We want to find the isotropic strain at which InP (zinc blende) attains a volume per atom of 23.5 Å³, to within 0.1 Å³. This is done with a series of calculations using PBEsol in the unnamed plane-wave code. The settings available for the runs are limited to -3, -2.5, -1.5 and 0 %.

At 0 %, the initial run gives a value of 25.4 Å³.

The result up to this point is too high. It is known that a stretched lattice has more volume per atom, so the setting has to be shifted accordingly, and with -2.5 % the calculation gives 23.5 Å³. This lies within the tolerance of the target, so the search ends here.